This section searches 16 zinc-doped crystals for a maximum gap near the Fermi level of 3.4 eV, with a tolerance of 0.2 eV. The calculations use PBE in VASP 6.6.1 and proceed candidate by candidate.

The following table gives the distance to the site's neighbours of the candidates. The values come from earlier calculations.

```json
[
  {"candidate": "ScBO3", "crystal structure": "R-3c", "defect": "Zn-doped, cell of 40 atoms", "mean distance to neighbours (Å)": 1.8340},
  {"candidate": "Al2Ga2SiO8", "crystal structure": "Cm", "defect": "Zn-doped, cell of 26 atoms", "mean distance to neighbours (Å)": 2.0866},
  {"candidate": "Ga3InN4", "crystal structure": "P-43m", "defect": "Zn-doped, cell of 32 atoms", "mean distance to neighbours (Å)": 2.0348},
  {"candidate": "Ga2O3", "crystal structure": "R-3c", "defect": "Zn-doped, cell of 40 atoms", "mean distance to neighbours (Å)": 2.1010},
  {"candidate": "AlIn2AsP2", "crystal structure": "P3m1", "defect": "Zn-doped, +1.5% biaxial strain in the (0001) plane, cell of 24 atoms", "mean distance to neighbours (Å)": 2.4972},
  {"candidate": "Ga4InN5", "crystal structure": "R3m", "defect": "Zn-doped, cell of 30 atoms", "mean distance to neighbours (Å)": 2.0572},
  {"candidate": "MgF2", "crystal structure": "Imma", "defect": "Zn-doped, cell of 24 atoms", "mean distance to neighbours (Å)": 2.0086},
  {"candidate": "Na3CuO2", "crystal structure": "R-3c", "defect": "Zn-doped, cell of 24 atoms", "mean distance to neighbours (Å)": 1.8256},
  {"candidate": "AlGaO3", "crystal structure": "R32", "defect": "Zn-doped, cell of 40 atoms", "mean distance to neighbours (Å)": 2.0919},
  {"candidate": "AgCl", "crystal structure": "R-3m", "defect": "Zn-doped, −3% biaxial strain in the (111) plane, cell of 32 atoms", "mean distance to neighbours (Å)": 2.5210},
  {"candidate": "Al3GaO6", "crystal structure": "R3", "defect": "Zn-doped, cell of 40 atoms", "mean distance to neighbours (Å)": 2.0758},
  {"candidate": "RbCuTe", "crystal structure": "P4/nmm", "defect": "Zn-doped, +1% biaxial strain in the (001) plane, cell of 24 atoms", "mean distance to neighbours (Å)": 2.8024},
  {"candidate": "HgTe", "crystal structure": "P3_221", "defect": "Zn-doped, cell of 24 atoms", "mean distance to neighbours (Å)": 2.6597},
  {"candidate": "Li2HfWO6", "crystal structure": "R3", "defect": "Zn-doped, cell of 40 atoms", "mean distance to neighbours (Å)": 1.9867},
  {"candidate": "LiRhO2", "crystal structure": "Fd-3m", "defect": "Zn-doped, cell of 32 atoms", "mean distance to neighbours (Å)": 2.1653},
  {"candidate": "Sb2Te2S", "crystal structure": "–", "defect": "Zn-doped, sheet, cell of 30 atoms", "mean distance to neighbours (Å)": 3.1820}
]
```

Among zinc-doped crystals, a larger distance to the site's neighbours has in earlier results mostly gone together with a smaller maximum gap near the Fermi level. The search draws on this tendency. For Zn-doped Al3GaO6, the first candidate, the calculation yields 4.1 eV. Too high a result points to a crystal with a larger distance to the site's neighbours. The choice is Zn-doped LiRhO2, with 2.1653 Å. It yields 0.3 eV. The straight line through the previous two results points to a distance to the site's neighbours of about 2.0923 Å. The nearest candidate left is Zn-doped AlGaO3, whose distance to the site's neighbours is 2.0919 Å. The result is 3.5 eV. This value is close enough to the target of 3.4 eV. The search among the crystals ends here.